Using PBEsol in VASP 6.6.1, we look for the biaxial strain in the (001) plane at which Al3Rh2Ir (C2/m) reaches a volume per atom of 13.027 Å³, allowing a deviation of 0.030 Å³. We cannot choose the setting freely, because runs are possible only at -3.6, -2.4, -1.2 and 0 %.

Our first run is at 0 %. It gives 13.215 Å³.

Our current result is too high. We know from physics that stretching a crystal usually gives it more volume. This points to −1.2 % as the next setting, and the calculation gives 13.015 Å³. With this value inside the tolerance, the search is complete after two runs.